### How the strain along [0001] under uniaxial stress sets the maximum zone-centre phonon frequency without LO shift of Au5Sn (R32)

Our aim is a maximum zone-centre phonon frequency without LO shift of 123.56 cm⁻¹ for Au5Sn (R32), within 0.50 cm⁻¹, by choosing the strain along [0001] under uniaxial stress. We find the right setting through HSE06 calculations done with the unnamed plane-wave code. Keep in mind that runs are possible at -0.75, 0, +0.75 and +1.5 % and at no other settings.

The first run, at 0 %, gives 130.57 cm⁻¹. We are too high so far, but one point alone does not show the direction. A run at -0.75 % gives 133.53 cm⁻¹.

A straight line through the last two runs reaches the target at about +1.78 %. The nearest setting available is +1.5 %, which gives 123.90 cm⁻¹. This is within the tolerance, so the search ends here.